Screening films with (010) faces for a target ionisation energy

Which of 13 films with (010) faces reaches an ionisation energy of 6.86 eV, within 0.10 eV? To answer this, the ionisation energy is computed with LDA in Quantum ESPRESSO 7.5 for one candidate at a time. A prior relaxation with r2SCAN provided the crystal structures on which these calculations are based. Earlier calculations already provide the band gap for every candidate, and these values are collected in the following table.

| candidate | crystal structure | film | band gap (eV) |
|---|---|---|---|
| BaCl2(010) | Pnma | 9.4 Å | 4.79 |
| TlBS3(010) | P2_1/c | 11.8 Å | 1.75 |
| MgZn2O3(010) | Imm2 | 19.4 Å | 1.54 |
| ScOF(010) | P2_1/c | 7.7 Å | 2.77 |
| Al2GaAs3(010) | Imm2 | 18.3 Å | 0.91 |
| KClO3(010) | P2_1/m | 16.8 Å | 5.11 |
| AlIn2SbP2(010) | Imm2 | 10.7 Å | 0.40 |
| AlBN2(010) | Cm | 6.7 Å | 2.07 |
| SnSiO4(010) | P2_12_12 | 7.4 Å | 1.68 |
| GeSe2O6(010) | P2_1/c | 7.0 Å | 3.35 |
| Al3As2P(010) | Imm2 | 11.9 Å | 1.07 |
| Ge2TeSe(010) | Cm | 12.1 Å | 0.67 |
| LiHC2O2(010) | P-1 | 14.1 Å | 2.94 |

For films with (010) faces, a larger band gap has mostly been found together with a higher ionisation energy in earlier results. The search uses this to decide which candidate to calculate next. Beginning with Al3As2P(010), the workflow obtains an ionisation energy of 5.60 eV. This is too low, so the next candidate should have a larger band gap. The choice is ScOF(010), whose band gap is 2.77 eV, and it gives 4.21 eV. Contrary to the rule of thumb, ScOF(010) lands further from the target, so the band gap cannot be the only factor. The search goes on. Since the result lies below the target, a crystal with a larger band gap is taken next: KClO3(010), at 5.11 eV, which gives 6.97 eV. Drawing a straight line through the two most recent results places the target near a band gap of 5.02 eV. The nearest remaining crystal is BaCl2(010), at 4.79 eV, which yields 6.88 eV. Since the result lies within the tolerance around the target of 6.86 eV, this crystal is the one sought, and the search is complete.